The goal is to find, among 10 crystals that contain potassium, one with a formation energy of −1.271 eV/atom ± 0.060 eV/atom. Each candidate is calculated with LAK in VASP. For each candidate, the volume per atom is already known from previous calculations:

<table>
<tr><th>candidate</th><th>volume per atom (Å³)</th></tr>
<tr><td>KHCl2 (I4/mcm)</td><td>22.569</td></tr>
<tr><td>KScTeS (R3m)</td><td>28.138</td></tr>
<tr><td>KHBr2 (I4/mcm)</td><td>26.924</td></tr>
<tr><td>K2CaIN (P4/mmm)</td><td>30.703</td></tr>
<tr><td>KLaTeS (R3m)</td><td>34.583</td></tr>
<tr><td>K2Ca2BiAs (P4mm)</td><td>37.467</td></tr>
<tr><td>KHgCl3 (cubic perovskite)</td><td>30.269</td></tr>
<tr><td>KCdCl3 (cubic perovskite)</td><td>28.611</td></tr>
<tr><td>KHF2 (I4/mcm)</td><td>12.774</td></tr>
<tr><td>KSn4P3O12 (R3c)</td><td>17.299</td></tr>
</table>

Previous results for crystals that contain potassium show volume per atom and formation energy rising together in most cases, with a larger volume per atom usually paired with a higher formation energy. This guides the selection. The first candidate is KScTeS, with a formation energy of −1.673 eV/atom. The value falls short. K2CaIN, with a larger volume per atom of 30.703 Å³, is tried next and gives −0.678 eV/atom. A straight line through the last two results puts the target at a volume per atom of about 29.174 Å³. Of the remaining candidates, KCdCl3 comes nearest (28.611 Å³) and gives −1.804 eV/atom. The last two results, on a straight line, reach the target at a volume per atom of about 29.601 Å³. We take KHgCl3 (30.269 Å³), the nearest remaining, and get −1.311 eV/atom. With this result, the sought crystal is found and the search is complete.